# Setting the volume per atom of ZrHfSe4 (P2_1/m) by varying the strain along [100] under uniaxial stress

At which strain along [100] under uniaxial stress does the volume per atom of ZrHfSe4 (P2_1/m) reach 23.206 Å³, within 0.010 Å³? Calculations with SevenNet-l3i5 in SevenNet answer this. Runs can only be done at -3, -2, -1 and 0 %. Nothing in between is available.

Starting at 0 %, the calculation returns 23.381 Å³. We know that stretching a crystal usually gives it more volume. With the value so far too high, the next setting to try is −2 %. It gives 23.206 Å³. That is close enough to the target of 23.206 Å³, so the search stops here after two runs.